# The biaxial strain in its plane at which NiO2 (single layer) reaches a desired minimum direct gap

At which biaxial strain in its plane does the minimum direct gap of NiO2 (single layer) reach 1.41 eV, within 0.01 eV? Calculations with PBEsol in FLEUR MaX-R8.1 answer this. Each candidate setting must come from this list: -1.5, 0, +1.5 and +3 %.

Starting at 0 %, we get 1.50 eV. That is too high, and one run does not show which way to go, so we try +1.5 %. It gives 1.46 eV. A linear estimate from the last two results points to about +3.4 %. We run the closest setting, +3 %, and get 1.41 eV. This one is within the tolerance, and the search finishes.